## Finding the biaxial strain in the (0001) plane that gives In2Se2S (P-3m1) its desired density

At which biaxial strain in the (0001) plane does the density of In2Se2S (P-3m1) reach 5.816 g/cm³, within 0.010 g/cm³? Calculations with PBE+D3(BJ) in VASP 6.6.1 are used to answer this question. Calculations are available only at the following settings: -2, -1, 0, +1 and +2 %.

At 0 %, the starting point, the calculation returns 5.659 g/cm³. It is well established that stretching a crystal usually lowers its density. As the current result was too low, the setting −1 % was the sensible next choice, and it returned 5.737 g/cm³.

On a linear estimate from the last two runs, the target lies near −2.0 %. The nearest setting on offer is −2 %, with a result of 5.821 g/cm³. With this result inside the tolerance, the search is complete after three runs.